Target: an electron affinity of 4.6 eV, within 0.2 eV. Candidates: 11 films with (010) faces that contain oxygen. Each is calculated in turn with HSE06 in VASP. The calculations use structures relaxed beforehand with PBE. The band gap of each candidate is known from earlier calculations. The table lists them.

```
candidate       crystal structure                    film  band gap (eV)
Si4SeO7(010)                    –  9 Å, Se at the surface           1.73
TaVO5(010)                 P2_1/m                   9.4 Å           2.64
ZrSiN2O(010)                   Cc                  11.5 Å           3.77
LaBO3(010)                 P2_1/m                  10.3 Å           5.49
NbVO5(010)                     Cm                   9.3 Å           3.14
TiSiO4(010)                  Cmmm                  15.9 Å           2.41
MgZn2CdO4(010)               Amm2                   8.0 Å           0.62
SiGeN2O(010)                   Cm                   9.0 Å           3.20
Mg2ZnCdO4(010)                 Cm                   6.7 Å           3.21
SnO2(010)                    Pbcn                  11.7 Å           2.44
LaInCu2O4(010)               C2/m                   9.1 Å           2.47
```

For films with (010) faces that contain oxygen, earlier results indicate that the electron affinity is mostly smaller where the band gap is larger. The search uses this to decide which candidate to try. Starting with TiSiO4(010) gives an electron affinity of 6.2 eV. Too high. Next is a crystal with a larger band gap, ZrSiN2O(010) at 3.77 eV. Result: 3.1 eV. The last two results, joined by a straight line, point to a band gap of about 3.11 eV. NbVO5(010), at 3.14 eV, is the closest left. It gives 4.7 eV. This crystal meets the target. Done.